The aim here is to find the share of Al replaced by Y that gives AlCuO2 (R-3m) a volume per atom of 15.31 Å³, within 0.30 Å³. All runs use HSE06, in VASP. Values can be obtained at 0, 33.3, 66.7 and 100 %, but not in between.

A first run is made at 0 %. The result is 9.98 Å³. The opening run used the extreme setting at one end. Its result was too low. So the search moves inward to 33.3 %. This gives 11.56 Å³. The last step went the right way, but not far enough. The next run is at 100 %, further on. It gives 15.33 Å³. The result is close enough to the target. The search took three runs.